Finding the pressure that gives CuAg5As2S8 (C2) a target lattice parameter c

For CuAg5As2S8 (C2), the pressure is sought at which the lattice parameter c comes to 8.0022 Å (within 0.0030 Å). Calculations with r2SCAN in VASP were used for this. It should be kept in mind that calculations are possible at 0, 0.5, 1, 1.5 and 2 GPa and at no other settings.

Starting at 0 GPa, the result is 8.0703 Å. The value so far is too high. Since pressure usually shortens the lattice parameters, the next run uses 0.5 GPa, which gives 8.0517 Å. A linear estimate from the last two runs puts the target at about 1.83 GPa. The closest setting available, 2 GPa, was used and gives 8.0031 Å. With this, the tolerance is satisfied and the search was stopped.